The task is to find, among 13 crystals that contain scandium, one whose minimum direct gap is 2.4 eV, within 0.1 eV. I calculate candidates one by one with GLLB-SC in GPAW 26.7.0. The geometries are those relaxed with PBE, a separate step with another method.

The mean atomic mass is known for all candidates, as listed below.

```
candidate,structure,mean atomic mass (u)
YSc2Al3O9,Cmmm,26.9
Sc3Al2BN6,P3m1,23.6
ScAl3N4,Pm,22.7
ScAlIn2N4,P2/m,44.7
ScSnSe2I,I-4m2,89.7
YScGaN3,P3m1,40.9
ScAlN2,P4/mmm,25.0
Sc2Al3BN6,P3m1,22.1
ScBN2,P3m1,20.9
ScGaN2,P3m1,35.7
ScAl2BiO6,R3,40.4
ScAlO3,R3c,24.0
ScInO3,P6_3/mmc,41.6
```

I let earlier results for crystals that contain scandium guide the choice. In those, the minimum direct gap is mostly smaller where the mean atomic mass is higher.

I start with Sc3Al2BN6, which gives 4.6 eV. Too high, so I move to a higher mean atomic mass. ScAlIn2N4 has 44.7 u and comes out at 2.3 eV. That is within the tolerance, so this is the crystal the search was for.